Which of 14 single layers has an ionisation energy of 8.3 eV, within 0.1 eV? We calculate the ionisation energy one candidate at a time with r2SCAN+D4 in VASP. A relaxation with r2SCAN+D3(BJ) provides the crystal structures for these calculations.

Previous calculations supply the band gap for all candidates. We list them here.

```
candidate  band gap (eV)
InSbS               2.16
BiSbTeSe2           1.14
GaSe                2.57
In2S3               1.46
Sb4Te3Se3           0.78
Cd3Br4Cl2           4.12
As                  1.05
AgNO2               1.37
In2Te5              1.36
AlClO               6.96
SbBr3               3.35
CdCl2               4.70
BiSb5Te9            0.93
LiHO                4.72
```

Among single layers, a larger band gap mostly goes with a higher ionisation energy, according to earlier results. This guides which candidate we try.

Our first calculation, for LiHO, yields 5.4 eV. Too low, so we pick AlClO, with a larger band gap of 6.96 eV, and get 8.2 eV. This is the crystal we look for, and no further candidates are needed.